Tuning the onset of strong absorption of Mg3BN3 (P4/mmm) by biaxial strain in the (001) plane

For Mg3BN3 (P4/mmm), the biaxial strain in the (001) plane is varied until the onset of strong absorption is within 0.005 eV of 3.821 eV. The runs use r2SCAN in VASP. No runs can be made at settings other than -2, -1, 0, +1 and +2 %.

Starting at +1 %, the result is 3.800 eV. A second run at 0 % is needed to establish the direction, since the first value is too low. It gives 3.821 eV. This is within the tolerance, and the search ends here.